Using PBEsol in the unnamed code, we determine the biaxial strain in the (0001) plane at which Zn6Te3SeS2 (P31m) attains a strain normal to the plane of -0.40 %, to within 0.09 %. We compute this quantity only at -1.6, -0.8, +0.8 and +1.6 %.

The first run, at -0.8 %, gives 0.47 %. With the current value too high, we turn to +1.6 %, because a crystal that is stretched in a plane usually gets thinner across it. This run yields -0.91 %.

A linear estimate from the last two runs puts the target near +0.71 %, so we run at +0.8 %, the closest available setting, and obtain -0.46 %. This result lies within the tolerance, and the search ends.